## Matching a required band gap within a set of crystals that contain gallium

Among 11 crystals that contain gallium, I look for a band gap of 1.31 eV within 0.10 eV. Each candidate is calculated in turn with LDA in CP2K.

The mean nearest-neighbour distance of each candidate is known from earlier calculations and is listed in the table below.

| candidate | mean nearest-neighbour distance (Å) |
|---|---|
| AlGa2N3 (I-4m2) | 1.91 |
| Ga2O3 (Pbcn) | 1.93 |
| GaCuO2 (P4mm) | 1.96 |
| GaBP2 (R3m) | 2.06 |
| AlGaB2N4 (P3m1) | 1.64 |
| GaInSbAs (C2/m) | 2.80 |
| Y6GaPbB2 (P4/mmm) | 2.64 |
| AlGa6Sb7 (Imm2) | 2.62 |
| Al2GaAs2N5 (R3m) | 1.92 |
| AlGa3P4 (P3m1) | 2.34 |
| Al6GaInAs2P6 (Cm) | 2.37 |

For crystals that contain gallium, earlier results indicate that the band gap is mostly smaller where the mean nearest-neighbour distance is larger. This guides my choice.

The first candidate is Ga2O3, for which I obtain 2.49 eV. The value lies above the target, so I select AlGa3P4, with a larger mean nearest-neighbour distance of 2.34 Å. I find 1.31 eV. I therefore take this crystal as the one I was looking for, since its result meets the target within the tolerance. In total I made two runs.